At which biaxial strain in the (010) plane does the density of MnZnTe2 (Cm) reach 5.106 g/cm³, within 0.007 g/cm³? Calculations with PBE in VASP answer this. Runs can only be done at -0.75, 0, +0.75 and +1.5 %. Nothing in between is available.

We start at 0 % and obtain 5.150 g/cm³. So far the result is too high. It is known that stretching a crystal usually lowers its density. This points to +1.5 % as the next setting, and it gives 5.059 g/cm³. The linear estimate from the last two runs puts the target near +0.73 %. We run at +0.75 %, the closest setting, and obtain 5.106 g/cm³. That is close enough to the target of 5.106 g/cm³, so the search stops here after three runs.